Finding the biaxial strain in the (0001) plane that gives MgZn3O4 (P3m1) a chosen strain normal to the plane

This section looks for the biaxial strain in the (0001) plane that gives MgZn3O4 (P3m1) a strain normal to the plane of 1.100 %, allowing a tolerance of 0.100 %. The calculations were carried out with PBEsol+D3 in SIESTA 5.4.2. Because the available runs cover just -1, -0.5, +0.5 and +1 %, the question can only be answered to the resolution of these settings.

The search began with a run at -0.5 %, giving 0.551 %. It is known that a crystal that is stretched in a plane usually gets thinner across it. As the result up to this point was too low, this pointed towards -1 %, which gave 1.163 %. The result is within the tolerance of the target, so the search finished after two runs. Interpolation between the runs places exactly 1.100 % at about -0.949 %.